# Crystals that contain gallium: locating a target effective electron mass

Exercise: which of 10 crystals that contain gallium has an effective electron mass of 0.63 mₑ, within 0.01 mₑ? The effective electron mass is calculated one candidate at a time with PBEsol in Quantum ESPRESSO. The band gap of each candidate is known from earlier calculations and is listed below.

```json
[
  {"candidate": "Al3GaSb4", "structure": "P-4m2", "band gap (eV)": 0.80},
  {"candidate": "Al2Ga4SbAs4P", "structure": "C2", "band gap (eV)": 0.57},
  {"candidate": "GaInAsP", "structure": "I2_12_12_1", "band gap (eV)": 0.37},
  {"candidate": "Sc2AlGaN4", "structure": "Pmmm", "band gap (eV)": 0.49},
  {"candidate": "MgAlGaO4", "structure": "Imma", "band gap (eV)": 3.92},
  {"candidate": "YScGaN3", "structure": "Imm2", "band gap (eV)": 0.87},
  {"candidate": "AlGa4P5", "structure": "R3m", "band gap (eV)": 1.44},
  {"candidate": "Al3GaSe6", "structure": "R3", "band gap (eV)": 0.61},
  {"candidate": "YAlGaN3", "structure": "P1", "band gap (eV)": 2.30},
  {"candidate": "AlGaIn4P6", "structure": "P1", "band gap (eV)": 0.97}
]
```

For crystals that contain gallium, earlier results indicate that the effective electron mass is mostly larger where the band gap is larger. The choice of candidates follows this trend.

We begin with Al3GaSb4 and obtain 0.14 mₑ.

The result falls short of the target. We therefore choose YAlGaN3, whose band gap is larger (2.30 eV), and obtain 0.63 mₑ.

This crystal is the one sought, and the search ends.